Among 11 crystals that contain aluminium, the workflow seeks one with a band gap within 0.1 eV of 1.1 eV, calculating the band gap with LDA in CP2K 2026.2 for one candidate at a time. The mean nearest-neighbour distance of every candidate is known from earlier calculations and is listed below.

```
candidate	structure	mean nearest-neighbour distance (Å)
Al2Sb5As5P2	R3m	2.5640
AlCuO2	R-3m	1.8580
AlGaB2N4	P-42m	1.6859
AlInSbN	R3m	2.1347
Sc3AlC	Pm-3m	2.3958
AlGa2AsP2	I-4m2	2.3653
AlIn3PN3	P3m1	2.1029
AlGaO3	R-3	1.8689
AlGa2P3	I-4m2	2.3426
Al2InN3	Immm	2.0300
ScAlTe2H2	Pmm2	2.2052
```

For crystals that contain aluminium, the band gap is mostly smaller where the mean nearest-neighbour distance is larger, according to earlier results. The next candidate is chosen on this basis.

The search starts with AlGaB2N4, whose band gap comes out as 3.4 eV.

To lower the result, AlIn3PN3 is tried, with a larger mean nearest-neighbour distance of 2.1029 Å. It gives 0.0 eV.

The linear estimate from the last two results is a mean nearest-neighbour distance of about 1.9680 Å. The closest candidate left is Al2InN3, at 2.0300 Å, which gives 2.4 eV.

After three runs, the search stops with no crystal found. The results and the guiding rule place the required mean nearest-neighbour distance between 2.0300 Å and 2.1029 Å. None of the remaining candidates lies there, and the nearest value obtained is 0.0 eV, for AlIn3PN3.